This search determined the biaxial strain in the (0001) plane at which the in-plane stress of La3Ag3Si2Ge (P-6) equalled −0.80 GPa within 0.09 GPa, using PET-OMAD-S in UPET 0.3.1. The runs were restricted to the following settings: -1, -0.5, +0.5 and +1 %.

At +0.5 %, the starting point, the result was 0.45 GPa. −0.5 % was tried next and gave −0.39 GPa. It had been chosen because the value was too high and because more stretching needs more tensile stress. The straight line through the two most recent results crossed the target near −0.99 %. At −1 %, the nearest available setting, the result was −0.83 GPa. This was within the tolerance, and the search ended.